This search looks among 8 crystals of space group R3 that contain oxygen for one whose minimum direct gap is 0.6 eV within 0.1 eV, calculating candidates one by one with HSE06@PBE in GPAW 26.7.0. The crystal structures used here had been relaxed beforehand with a different method, PBEsol. Each candidate's mean atomic mass, already known, appears in the table below.

| candidate | mean atomic mass (u) |
|---|---|
| Nb2PbO6 | 54 |
| K2NbBiO6 | 48 |
| KLiTa2O6 | 50 |
| Li2NbSbO6 | 32 |
| RbLiBi2O6 | 61 |
| LiTa2AgO6 | 57 |
| Al3InO6 | 29 |
| ZnCdSi2O6 | 33 |

Among crystals of space group R3 that contain oxygen, a higher mean atomic mass has mostly gone with a smaller minimum direct gap in earlier results, which helped direct the search.

The first calculation, for Al3InO6, yields 5.5 eV. The result is above the target, so LiTa2AgO6, with a higher mean atomic mass of 57 u, is calculated next and gives 4.2 eV. Since the result lies above the target, we turn to a crystal with a higher mean atomic mass, namely RbLiBi2O6 (61 u), which yields 0.6 eV. Since this result lies within the tolerance, the crystal is the one sought, and no further candidates were needed.